# Finding the biaxial strain in the (110) plane that gives W (bcc) a chosen Fermi velocity

This section describes a search for the biaxial strain in the (110) plane that brings the Fermi velocity of W (bcc) to 8.29 ×10⁵ m/s, within a tolerance of 0.01 ×10⁵ m/s. All runs used PBEsol in GPAW 26.7.0. Runs could be performed only at -1.5, -1, -0.5 and 0 %.

We started at 0 %, which gives 8.23 ×10⁵ m/s.

Because the first run was made at an extreme setting and its value came out too low, the search can move in one direction only. With -0.5 %, the result is 8.29 ×10⁵ m/s. This is within the tolerance of the target, and the search ends here.